Calculations with PBEsol in VASP are used to identify which of 10 crystals that contain thallium reaches a volume per atom of 16.10 Å³, within 0.40 Å³. The candidates are treated one at a time. Each candidate's mean atomic mass is known from the outset and appears in the table below.

```
candidate     structure  mean atomic mass (u)
TlCl          rock salt                119.91
TlS           rock salt                118.22
TlCl          CsCl type                119.91
Tl2BiN3            Imm2                109.96
YTl           CsCl type                146.64
Na2GaTlF6         Fm-3m                 43.41
LuTl3        Cu3Au type                197.03
TlAu3        Cu3Au type                198.82
Ba2V3Tl5O12        R-3m                 74.61
InTl               R-3m                159.60
```

In crystals that contain thallium, as earlier calculations show, a higher mean atomic mass mostly coincides with a larger volume per atom. The search takes this tendency as its guide.

1. The search starts with Tl2BiN3, which gives 18.44 Å³.
2. Too high, then. Moving to a lower mean atomic mass leads to Ba2V3Tl5O12 (74.61 u), for which the calculation returns 16.23 Å³.

This is the crystal the search was meant to find, and it took two runs to reach it.